The target is an in-plane stress of 4.267 GPa ± 1.000 GPa for CoNiO2 (Pmmm). The required biaxial strain in the (001) plane is found from LDA runs in VASP. Calculations are available only at -2.4, -1.2, +1.2 and +2.4 %.

Starting at -1.2 % gives -5.556 GPa.

The result so far is too low. Given that more stretching needs more tensile stress, +1.2 % is run next and yields 4.678 GPa.

This is within tolerance, and the search ends.